For Al3Sb2As (Cmcm), we look for the strain along [001] under uniaxial stress at which the transverse strain equals -0.57 % to within 0.08 %. Each run uses PET-MAD-S 1.6 in UPET 0.3.1. Calculations can be done at -2.4, -1.2, +1.2 and +2.4 % only, which sets the resolution of the answer.

Starting from -1.2 %, the calculation returns 0.40 %.

So far the result is too high. It is known that a crystal that is stretched in one direction usually shrinks across it. This points to +2.4 % as the next setting, which yields -0.74 %.

The target sits between the runs at -1.2 % and +2.4 %. At +1.2 %, between them, the value is -0.36 %.

The search ends without a match. Settings +1.2 % and +2.4 % are neighbours, and their results enclose -0.57 %, yet both fall outside the tolerance. Closest is +2.4 % at -0.74 %. Linear interpolation puts the target near +1.9 %.